Tuning the transverse strain of InCuSe2 (R3m) through the strain along [11-20] under uniaxial stress

At which strain along [11-20] under uniaxial stress does the transverse strain of InCuSe2 (R3m) reach −0.67 %, within 0.06 %? Calculations with PET-OMat-S in UPET should answer this. The available settings are -2, -1, +1 and +2 %, and no others.

A first run at +1 % comes out at −0.32 %. We are too high at the moment. Since a crystal that is stretched in one direction usually shrinks across it, +2 % is the sensible next step. It comes out at −0.64 %. The search ends at +2 %, where −0.64 % is close enough to −0.67 %.